Search over pressure for MgSnN2 (P3m1). Target lattice parameter a: 3.336 Å within 0.005 Å. Each run is a PBEsol calculation in VASP. Calculations can be done for 0, 4, 8, 12 and 16 GPa and for no other settings.

The first run is at 4 GPa. It gives 3.389 Å.
Current value: too high. Since pressure usually shortens the lattice parameters, the search moves toward 12 GPa. The run at 12 GPa gives 3.338 Å.
This is close enough. The search is complete after two runs.